The aim is to find the shear strain between [110] and [001] at which the minimum direct gap of Cs2AgSbCl6 (Fm-3m) reaches 2.26 eV, within 0.01 eV, using PBEsol calculations in FLEUR MaX-R8.1. We can run the calculations at 0, +1.8, +3.6 and +5.4 %, and at no other settings.

The first run, at +3.6 %, gives 2.20 eV. That is too low, and one run does not show which way to go, so a second run follows at +1.8 %. It gives 2.23 eV.

The linear estimate through the last two points is about 0.0 %. At 0 %, the nearest setting available, the result is 2.26 eV. With 2.26 eV at 0 %, the target of 2.26 eV is met after three runs.

Below, the runs described in this report are given in the order in which they were performed.

| strain (%) | minimum direct gap (eV) |
|---|---|
| 3.6 | 2.20 |
| 1.8 | 2.23 |
| 0 | 2.26 |